For Zr2HfV2N5 (R-3m), the biaxial strain in the (11-20) plane is changed until the density is 8.450 g/cm³, within 0.030 g/cm³. All runs are done with PBEsol in VASP. Only the values 0, +1.5, +3 and +4.5 % can be sampled in the calculations.

At 0 %, the first run gives 8.513 g/cm³. The value is too high at this point. We moved to +3 %, since stretching a crystal usually lowers its density. The new value is 8.194 g/cm³. A setting between 0 % and +3 % is next, since the target lies between their results. At +1.5 %, the value is 8.357 g/cm³. We found no setting that fits. 0 % and +1.5 % are neighbouring settings, and their results bracket the target of 8.450 g/cm³. Both fall outside the tolerance. 0 % gives the closest value, 8.513 g/cm³. A straight line between the two results meets the target at about +0.6 %.